We calculate the elastic constant C33 of 8 crystals of space group R-3m that contain rhodium one by one with MACE-MPA-0 in MACE until one reaches 388 GPa within 9 GPa.

Earlier calculations give the formation energy of each candidate, as the following table lists.

```
candidate   formation energy (eV/atom)
Hf2Al3Rh                       -0.6918
Co3Rh                           0.0785
Rh3Pb2Te2                      -0.2259
Al2Cu3Rh3                      -0.3013
Zr2AlRh4Sb                     -0.8158
LiRhO2                         -1.3325
Co2RhRu                         0.1461
Cu3Rh                           0.0386
```

Earlier results establish a rule that holds for crystals of space group R-3m that contain rhodium: the formation energy and the elastic constant C33 mostly rise together. This rule steers the search.

1. For the first candidate, LiRhO2, the calculation yields 168 GPa.
2. The value falls short of the target, so we move to Rh3Pb2Te2, whose formation energy of -0.2259 eV/atom is higher. It gives 86 GPa.
3. The result for Rh3Pb2Te2 moves away from the target, against the rule of thumb, so the formation energy does not decide the matter on its own. To bring the result up, we take a crystal with a higher formation energy, namely Co2RhRu at 0.1461 eV/atom. Its result is 385 GPa.

This crystal meets the target of 388 GPa, and the search stops.